Searching crystals of four elements for a target maximum zone-centre phonon frequency without LO shift

The goal is a maximum zone-centre phonon frequency without LO shift of 667.38 cm⁻¹, within 30.00 cm⁻¹, among 13 crystals of four elements. We calculate candidates one by one with MACE-MPA-0 in MACE 0.3.16. For each candidate we already know the mean atomic mass, as listed below.

```
candidate            mean atomic mass (u)
Sr2ZrRuO6 (C2/m)                    46.35
MgAl4PbO8 (F-43m)                   33.39
TiTa2Co8W (P3m1)                    88.76
Ta2VCN2 (Pm)                        75.48
Mg2Zn2CdSe5 (Imm2)                  68.66
NiAg11Sn3Sb (Pm)                   107.70
CaZn2SbAs (P3m1)                    73.50
Al2GaInSb4 (Cm)                     90.69
ZrNb2CrN4 (Cm)                      48.13
Ba2ZrSnSe6 (P4/mmm)                 95.84
In2CuSbSe2 (I-4m2)                  95.48
AuPdSn4Sb4 (C222)                  126.53
TaVBe2B2 (P-6m2)                    45.26
```

The choice of candidates follows earlier results for crystals of four elements, in which those with a higher mean atomic mass mostly show a lower maximum zone-centre phonon frequency without LO shift.

1. The first candidate is NiAg11Sn3Sb, and its maximum zone-centre phonon frequency without LO shift comes out as 139.50 cm⁻¹.
2. We need a higher result, so we take ZrNb2CrN4, with a lower mean atomic mass of 48.13 u. The calculation gives 494.83 cm⁻¹.
3. The value falls short, and TaVBe2B2 (mean atomic mass 45.26 u, which is lower) comes next, giving 859.93 cm⁻¹.
4. This is too high, so we move to a crystal with a higher mean atomic mass: Sr2ZrRuO6, with 46.35 u. It gives 715.37 cm⁻¹.

The search ends here without a match. The results so far and the search rule place the wanted crystal at a mean atomic mass between 46.35 u and 48.13 u, but none of the untried candidates falls in that range. The closest result is that of Sr2ZrRuO6, at 715.37 cm⁻¹.